The aim was to find, among 14 crystals that contain carbon, one whose Young's modulus is 128 GPa to within 20 GPa. I used MACE-MPA-0 in MACE 0.3.16 and calculated one candidate at a time.

The following table shows, for every candidate, the volume per atom known from earlier calculations.

| candidate | structure | volume per atom (Å³) |
|---|---|---|
| Ti3CN2 | Immm | 9.7 |
| Nb4WC2N3 | P-6m2 | 10.9 |
| ZrSiC2 | P3m1 | 13.4 |
| Ta2NbC3 | P-3m1 | 11.3 |
| ZrC | wurtzite | 15.2 |
| ZrNbC2 | Pmmn | 12.2 |
| Si4Ge3Sn2C | Cm | 21.3 |
| Zr3Hf2C5 | R-3m | 13.0 |
| Si4Ge3SnPb3C5 | Pm | 18.0 |
| ZnSe3C | R-3c | 21.6 |
| Zr5C2N3 | R-3m | 12.5 |
| Ti3TaC4 | Pm-3m | 10.4 |
| HfMo2CN2 | P-3m1 | 11.0 |
| SiGe3C2S2O2 | P1 | 17.3 |

For crystals that contain carbon, earlier results indicate that a larger volume per atom mostly goes with a smaller value of Young's modulus, and I chose the candidates with this in mind.

I started with Ta2NbC3, which gives 516 GPa. Too high, so I looked for a larger volume per atom and took SiGe3C2S2O2 (17.3 Å³). The result is 76 GPa. That is too low, so I turned next to a crystal with a smaller volume per atom: ZrC, whose volume per atom is 15.2 Å³. It gives 140 GPa. So this is the crystal that the search was meant to find, reached after three runs.